Determination of the biaxial strain in the (100) plane yielding a specified volume per atom for BaSrZr2O6 (Amm2)

The question is at which biaxial strain in the (100) plane the volume per atom of BaSrZr2O6 (Amm2) comes to 15.3 Å³, within 0.1 Å³. It was answered by calculations with SevenNet-0+D3(BJ) using SevenNet 0.13.0. Runs are restricted to the settings -2, -1, 0, +1 and +2 %.

The first run, at 0 %, gave 14.9 Å³. Because stretching a crystal usually gives it more volume, a value that is too low indicates on which side the next setting should lie. Accordingly, +2 % was tried, with a result of 15.3 Å³. This lies within the tolerance, and the search was ended after two runs.